Screening films that contain silicon for a wanted minimum direct gap

Goal: find, among 11 films that contain silicon, a crystal whose minimum direct gap is 0.913 eV give or take 0.100 eV. Method: PBE, code: Quantum ESPRESSO, one crystal per run. From earlier calculations we already know the mean nearest-neighbour distance of every candidate. Here they are:

| candidate | crystal structure | film | mean nearest-neighbour distance (Å) |
|---|---|---|---|
| SiS2(110) | I-42d | 8.0 Å | 2.08 |
| CaAl2Si2(11-20) | P-3m1 | 4.2 Å | 2.57 |
| Si4Br(111) | – | 13 Å, H-capped, Br at the surface | 2.32 |
| SiPb(11-20) | wurtzite | 4.4 Å | 2.67 |
| Si4SeO7(110) | – | 12 Å, Se at the surface | 1.66 |
| Si5S2O8(001) | – | 9 Å, S at the surface | 1.67 |
| Si5S8O2(110) | – | 10 Å, O at the surface | 1.98 |
| ZrSiC2(010) | Pmc2_1 | 6.2 Å | 1.97 |
| TiSiO4(110) | I4_1md | 8.8 Å | 1.76 |
| Ge2SiN4(010) | P2_1/m | 7.6 Å | 1.75 |
| MgSiO3(001) | C2/m | 11.1 Å | 1.70 |

A useful guide for films that contain silicon: in earlier results, a larger mean nearest-neighbour distance mostly came with a smaller minimum direct gap. We choose candidates with this in mind.

For TiSiO4(110), the first candidate, the minimum direct gap is 2.317 eV.

To bring the value down we choose a larger mean nearest-neighbour distance: Si4Br(111) has 2.32 Å and gives 1.485 eV.

The result is above the target. We move to a larger mean nearest-neighbour distance and pick CaAl2Si2(11-20) (2.57 Å), which gives 0.900 eV.

This is within the tolerance, so the search ends with this crystal after three runs.